This search concerns AlPO4 (I-4): which biaxial strain in the (001) plane gives a minimum optical phonon frequency of 110 cm⁻¹, within 1 cm⁻¹? Each run is a PBEsol calculation in the unnamed plane-wave code. The settings available for the runs are -2, -1, 0, +1 and +2 %, and no others.

The search opens with a run at 0 %, which gives 117 cm⁻¹. Too high so far. To learn which way to move, we add a run at -2 %, which gives 128 cm⁻¹.

A straight line through the last two runs reaches the target at about +1.3 %. The nearest available setting is +1 %, which gives 110 cm⁻¹. This meets the target of 110 cm⁻¹ within the tolerance. The search is complete.